This search asks at which strain along [11-20] under uniaxial stress the volume per atom of Ti3Nb3Al2C4 (P3m1) reaches 12.83 Å³, within 0.01 Å³. PBEsol calculations in Quantum ESPRESSO 7.5 answer it. Runs exist only at the following settings: -2, -1, 0, +1 and +2 %.

Starting at 0 %, the calculation gives 12.72 Å³. The value so far is too low. Since stretching a crystal usually gives it more volume, the search moves to +2 %, which gives 12.85 Å³. With the target between the values at 0 % and +2 %, we try +1 % next. It gives 12.79 Å³. Between +1 % and +2 % the result passes the target of 12.83 Å³, but both values stay outside the tolerance and no further setting is available. The best result is 12.85 Å³, at +2 %. A straight line through the two results reaches the target at about +1.7 %.